## Picking one of the crystals that contain phosphorus by its volume per atom

Using revPBE in GPAW, we calculate the volume per atom of 12 crystals that contain phosphorus, one at a time, until we find one at 22.4 Å³ within 0.7 Å³.

We already know the mean atomic mass of all candidates, as the following table shows.

| candidate | structure | mean atomic mass (u) |
|---|---|---|
| BPO4 | I-4 | 17.6 |
| AlGa3Bi2P2 | Amm2 | 89.5 |
| Al2GaAsP2 | Imm2 | 43.4 |
| Li2TaPO6 | R3 | 32.2 |
| AlGa3As2P2 | Amm2 | 56.0 |
| GaAlP2 | P-4m2 | 39.7 |
| InBAsP | R3m | 57.9 |
| B2PN | P3m1 | 16.7 |
| AlGa3Sb2P2 | Amm2 | 67.7 |
| NbP | I4_1md | 61.9 |
| In3SbAsP | Imm2 | 95.4 |
| Sc2PCl3 | P4/mmm | 37.9 |

When choosing among crystals that contain phosphorus, it helps that a higher mean atomic mass has mostly gone with a larger volume per atom in earlier results for such crystals. We let this guide the search. First up is In3SbAsP. Its volume per atom is 31.1 Å³. We are too high, which points to a crystal with a lower mean atomic mass. With 67.7 u, AlGa3Sb2P2 fits, and it gives 25.8 Å³. From a straight line through the previous two results, the target should sit at a mean atomic mass near 49.9 u. The best match left is AlGa3As2P2, whose mean atomic mass is 56.0 u, and it gives 22.9 Å³. That makes this crystal the one we wanted, and the search is done.